Using SevenNet-0 in SevenNet 0.13.0, I searched for the share of Si replaced by Ge at which the calculated lattice parameter a of Si (diamond) equals 5.5261 Å to within 0.0100 Å. Calculations can be carried out only at the following settings: 0, 25, 50, 87.5 and 100 %.

I began at 0 % and obtained 5.4632 Å. My first run, at an end of the range of settings, fell short of the target. With every remaining setting on one side of it, I continued with 25 % and obtained 5.5284 Å. This lies within the tolerance around the target of 5.5261 Å, so I ended the search after two runs. Between the computed settings, 5.5261 Å would be reached exactly at approximately 24.1 %.